Using VASP with PBEsol, we screen 8 crystals that contain niobium one by one for a density of states near the Fermi level of 0.319 states/eV per atom within 0.030 states/eV per atom.

The mean nearest-neighbour distance of each candidate is known from earlier calculations, as listed below.

```
candidate,mean nearest-neighbour distance (Å)
Ta2Nb (P-3m1),2.82
SrNbO3 (cubic perovskite),2.18
HfNb2CrC4 (R3m),2.18
HfTaNb2C4 (R3m),2.23
HfNbSn2O6 (Fm-3m),2.18
NbPbC2 (P-3m1),2.15
NbCoNiRu (Pmmm),2.60
Ta3Nb3Si2 (R32),2.61
```

For crystals that contain niobium, earlier results link a larger mean nearest-neighbour distance mostly to a higher density of states near the Fermi level. This guides the selection.

The first candidate, NbCoNiRu, gives 0.893 states/eV per atom.

To lower the result, the next candidate has a smaller mean nearest-neighbour distance: HfTaNb2C4 at 2.23 Å, yielding 0.300 states/eV per atom.

With this result, the crystal matching 0.319 states/eV per atom is found.